### The band gap of crystals that contain aluminium and the choice of one crystal to match a target

The exercise asked which of 10 crystals that contain aluminium had a band gap of 0.365 eV, within 0.090 eV. The band gap was calculated with PBEsol in VASP, one candidate at a time. Before these calculations, the crystal structures had been relaxed with PBE.

The table below listed the candidates with their mean atomic mass, which was known before the search began.

```
candidate,mean atomic mass (u)
MnAlNiSn (F-43m),64.83
Sc2AlN3 (C2/m),26.49
YAlO3 (R-3c),32.78
Zr2Al (I4/mcm),69.81
K2AlAgCl6 (Fm-3m),42.57
Al2CoNi (P4/mmm),42.90
NbAl2Ni (I-4m2),51.39
Al4CoRu (R-3m),44.66
AlGa4As5 (I-4m2),68.05
YSc2Al2InN6 (P1),35.97
```

Among crystals that contain aluminium, earlier results showed that the band gap was mostly smaller where the mean atomic mass was higher. The search followed this trend. Starting with YAlO3, we found a band gap of 5.013 eV. The last value exceeded the target, so Zr2Al, with its higher mean atomic mass of 69.81 u, was calculated next, giving 0.000 eV. Treating the last two results as lying on a straight line suggested a mean atomic mass of about 67.11 u, so AlGa4As5, with 68.05 u, was calculated next, yielding 0.391 eV. The result was within the tolerance of the target, which identified this crystal as the one sought.